Finding the strain along [100] under uniaxial stress that gives SbO2 (C2/c) the wanted band gap

The task is to find out at which strain along [100] under uniaxial stress the band gap of SbO2 (C2/c) equals 2.259 eV, within 0.005 eV, using calculations with AM05 in VASP 6.6.1. Keep in mind that the structures were first relaxed with PBEsol, and only then were the values calculated with another method. For this question, the runs are limited to -3, -1.5, 0, +1.5 and +3 %. Other settings cannot be computed here.

The first run, at 0 %, gives 2.248 eV. That is too low, and one run alone does not tell us which way to go, so we make a second run at -3 %. It gives 2.295 eV.

Since the results at -3 % and 0 % are on either side of the target, we pick -1.5 %, between the two. This gives 2.274 eV. So the search ends without a match. The target, 2.259 eV, lies between the results of the neighbouring settings -1.5 % and 0 %, and neither is close enough. Of the two, 0 % comes closest with 2.248 eV. If we join the two results with a straight line, it crosses the target at about -0.6 %.